Among 11 crystals of space group Imm2, one with a mean nearest-neighbour distance of 2.5869 Å, within 0.0200 Å, is to be found. Candidates are calculated one by one with r2SCAN in GPAW.

For each candidate, the mean atomic mass is known in advance. It is listed here.

```
candidate   mean atomic mass (u)
B3AsP2                     28.22
AlGa4Sb5                   91.47
Al2GaAsP2                  43.43
GeAs2Te2S2                 77.40
TaNbP2                     83.95
Ca3ZnO4                    31.20
TaNbN2                     75.47
CoNiPdSi6                  43.62
LaYRh2As2                  97.25
Al3Sb2N                    56.41
TaNbAs2                   105.92
```

Earlier calculations on crystals of space group Imm2 show that the mean nearest-neighbour distance mostly increases with the mean atomic mass. This rule, which we apply only to crystals of space group Imm2, guides the choice.

The first candidate is LaYRh2As2, and its mean nearest-neighbour distance comes out as 2.6546 Å.

We are above the target, so we move to AlGa4Sb5, with a lower mean atomic mass of 91.47 u. Its result is 2.6526 Å.

This is too high, so we turn to a crystal with a lower mean atomic mass: GeAs2Te2S2, with 77.40 u. It gives 2.4237 Å.

Drawing a straight line through the last two points, we expect the target near a mean atomic mass of 87.43 u. The closest remaining candidate is TaNbP2, at 83.95 u, which yields 2.5328 Å.

The last step is to compare the remaining candidates with the range the search now calls for. By the search rule and the results so far, a mean atomic mass between 83.95 u and 91.47 u is needed to reach 2.5869 Å. None of the untried candidates has one. With four runs made in total, the search ends, and the closest result belongs to TaNbP2, with 2.5328 Å.